# On the biaxial strain in the (100) plane required for a given volume per atom of BPO4 (I-4)

At which biaxial strain in the (100) plane does the volume per atom of BPO4 (I-4) come to 11.0 Å³, within 0.1 Å³? Calculations with PBEsol, carried out in VASP, are used to answer this. Calculations can be carried out only at the following settings: -1.5, 0, +1.5 and +3 %.

At 0 %, the first calculation yields 10.7 Å³.

The current value is too low. It is known that stretching a crystal usually gives it more volume, so the search continues with +1.5 %, which yields 11.0 Å³. This result is acceptable within the tolerance, which ends the search.